We searched among 9 crystals that contain cadmium for one with an effective electron mass of 0.102 mₑ, within 0.008 mₑ, calculating the effective electron mass with r2SCAN in the unnamed plane-wave code for one candidate at a time.

Earlier calculations provide the band gap for each candidate, and these values are collected in the following table.

| candidate | structure | band gap (eV) |
|---|---|---|
| Mg2ZnCd2S5 | Imm2 | 2.52 |
| ZnAl3GaCdO8 | R3m | 3.54 |
| CsCdBr3 | P6_3/mmc | 3.59 |
| AlCd2AgSe4 | I-42m | 1.30 |
| Cd2PbSe3 | P3m1 | 1.28 |
| Na2SrCdSb2 | Pmc2_1 | 0.64 |
| MgCd4Te4Se | R3m | 1.03 |
| ZrCdN2 | P3m1 | 1.66 |
| ZnCd3SeS3 | Amm2 | 1.55 |

Earlier results for crystals that contain cadmium show that those with a larger band gap mostly also have a larger effective electron mass, and this trend guided the choice among the candidates.

We began with Mg2ZnCd2S5, for which the calculation yields 0.221 mₑ. This is above the target, so we turned to a crystal with a smaller band gap, namely Cd2PbSe3 (1.28 eV), which gives 0.244 mₑ. The result for Cd2PbSe3 did not follow the expected trend and moved away from the target, a reminder that the band gap is not all that matters. The search went on from there. As the value lies above the target, the search continued with Na2SrCdSb2, which has a smaller band gap of 0.64 eV and gives 0.099 mₑ. This candidate is accordingly the crystal in question, which brought the search to an end.